Pressure and the minimum direct gap of PtS (P4_2/mmc)

Target: a minimum direct gap of 0.36 eV ± 0.01 eV for PtS (P4_2/mmc). Setting varied: pressure. Method: PBE in VASP. Runs are available only at 0, 2.5, 5, 7.5 and 10 GPa.

At 5 GPa, the starting point, the result is 0.46 eV. This is too high, and one run does not show which way to go, so a second run is made at 10 GPa. It gives 0.53 eV. From the last two runs, a straight line places the target at roughly −2.1 GPa, so the nearest available setting, 0 GPa, is run next and gives 0.36 eV. This is within the tolerance, and the search ends.